**Which biaxial strain in the (100) plane gives FeNiB2 (I-4m2) the mean nearest-neighbour distance we want?**

In this exercise, we look for the biaxial strain in the (100) plane at which FeNiB2 (I-4m2) has a mean nearest-neighbour distance of 1.9792 Å, to within 0.0010 Å. The calculations use PET-OMat-S in UPET 0.3.1. The available runs cover 0, +1.2, +2.4 and +3.6 %, and no other settings.

The calculation at +1.2 % comes out at 1.9685 Å. We move to +2.4 %, since the value so far is too low and stretching a crystal usually moves its atoms apart. This run gives 1.9791 Å. That meets the target of 1.9792 Å within the tolerance, and the search ends.